**Screening crystals of space group Fm-3m for a chosen effective electron mass**

The task: among 9 crystals of space group Fm-3m, find one with an effective electron mass of 0.433 mₑ, give or take 0.010 mₑ. Each candidate is calculated separately with PBEsol, using CP2K. From earlier calculations we already know the minimum direct gap of every candidate:

```
candidate   minimum direct gap (eV)
Ba2TaGaO6                       4.0
Cs2TlBiCl6                      1.7
Ca2MgSO6                        2.3
Na2TaNbO6                       1.8
SrTi2PbO6                       1.8
RbLi2BiI6                       2.0
Rb2TlBiCl6                      1.7
K2TlBiCl6                       1.7
K2TaNbO6                        1.7
```

For crystals of space group Fm-3m, earlier results show the minimum direct gap and the effective electron mass mostly rising together, so a larger minimum direct gap suggests a larger effective electron mass. That guides our choice.

Starting with Na2TaNbO6, we get 0.386 mₑ.

This is too low, so a crystal with a larger minimum direct gap is chosen next: RbLi2BiI6, with a minimum direct gap of 2.0 eV. It gives 0.434 mₑ.

That matches the target of 0.433 mₑ, so the search ends with this crystal.